Which of 8 crystals of space group I4/m has a band gap of 2.534 eV, within 0.100 eV? We answer this by calculating candidates one by one with RPBE in GPAW. The crystal structures had been relaxed beforehand with PBE. The following table gives the known mean atomic mass for every candidate.

| candidate | mean atomic mass (u) |
|---|---|
| Li6I3N | 43.63 |
| Li6Br3N | 29.54 |
| HfCd2PbO6 | 70.65 |
| Li4WO4 | 30.62 |
| ZnCu4 | 63.91 |
| Li6NCl3 | 16.20 |
| HfCd2SnO6 | 61.80 |
| Li4SnO4 | 23.39 |

The choice is guided by a trend seen in earlier results for crystals of space group I4/m: a higher mean atomic mass mostly comes with a smaller band gap.

1. For HfCd2PbO6, the first candidate, the result is 0.735 eV.
2. This is too low, so we turn to a crystal with a lower mean atomic mass: Li4WO4, with 30.62 u. It gives 0.000 eV.
3. Here the rule of thumb fails: Li4WO4 lies further from the target, which shows that the mean atomic mass is not the only factor. Being below the target, this points to a lower mean atomic mass, so we try Li6NCl3 at 16.20 u. It yields 2.599 eV.

The result agrees with 2.534 eV within the tolerance, so this is the crystal that was sought.